The aim of this search is to find the biaxial strain in the (0001) plane at which the density of MgSnO3 (R3m) reaches 4.532 g/cm³, within 0.009 g/cm³. Each setting is checked by a calculation with optB88-vdW in CP2K. No runs can be made between the listed settings, which are -2, -1, 0, +1 and +2 %.

The search begins at 0 %, where the calculation gives 4.566 g/cm³. The latest result is too high. The next setting is taken from the side indicated by the fact that stretching a crystal usually lowers its density, so the search proceeds to +2 %, where the value is 4.484 g/cm³. From the last two points, a linear estimate places the target at roughly +0.8 %. The run at +1 %, the closest setting on offer, returns 4.530 g/cm³. This meets the target within the allowed tolerance, and the search ends with three runs in total.